The task is to find a crystal with a band gap of 2.925 eV, within 0.100 eV. There are 11 crystals that contain zinc to choose from. We calculate them one by one with r2SCAN in VASP. The atomic positions and cells had been relaxed with PBE before these runs. Each candidate's mean atomic mass is known in advance. It is listed below.

| candidate | structure | mean atomic mass (u) |
|---|---|---|
| ZnGeO3 | Ibam | 37 |
| Zn2P2O7 | C2/m | 28 |
| ZnO | Pm-3n | 41 |
| TiZnNiCu | P4mm | 59 |
| ZnSnSe2 | I4/mcm | 86 |
| ZnO | wurtzite | 41 |
| ZnRh2O4 | spinel | 48 |
| ZnCoTeO | R3m | 67 |
| ZnSn3O4 | Pm-3m | 61 |
| Zn2SiGeN4 | Pc | 36 |
| MgZnO2 | P-4m2 | 30 |

The mean atomic mass helps us here. In earlier results for crystals that contain zinc, crystals with a higher mean atomic mass mostly had a smaller band gap.

1. The first candidate is ZnSnSe2. Its band gap comes out as 0.000 eV.
2. The value is below the target. Next comes ZnRh2O4, whose mean atomic mass is lower at 48 u. The result is 1.271 eV.
3. The result is too low. A crystal with a lower mean atomic mass should help. We choose Zn2P2O7, at 28 u, and get 4.244 eV.
4. Linear estimate puts the mean atomic mass at about 37 u, so ZnGeO3 (37 u) is next. It gives 2.863 eV.

This is the crystal we want. It took four runs to find it.